### Matching a target density of states near the Fermi level within crystals of space group P-31m

We search 12 crystals of space group P-31m for a density of states near the Fermi level of 1.518 states/eV per atom, within 0.040 states/eV per atom, with one PBEsol calculation in FLEUR per candidate. Structural relaxation was carried out beforehand with r2SCAN. The table gives the known mean atomic mass of each candidate.

```
candidate  mean atomic mass (u)
W2C                       126.6
Mo2C                       68.0
Sc6O                       40.8
Y6O                        78.5
MgW2O6                     54.2
SrBi2S6                    77.5
Ta2C                      124.6
SrPt2O6                    63.8
SrPd2O6                    44.1
Ta2N                      125.3
SrBi2Se6                  108.8
Nb2C                       65.9
```

The choice uses the trend found earlier for crystals of space group P-31m: a higher mean atomic mass mostly comes with a lower density of states near the Fermi level. First, Nb2C is calculated, giving 0.475 states/eV per atom. Being too low, the result calls for a lower mean atomic mass. Sc6O, with 40.8 u, gives 1.535 states/eV per atom. The search therefore ends here, with this crystal as the one sought.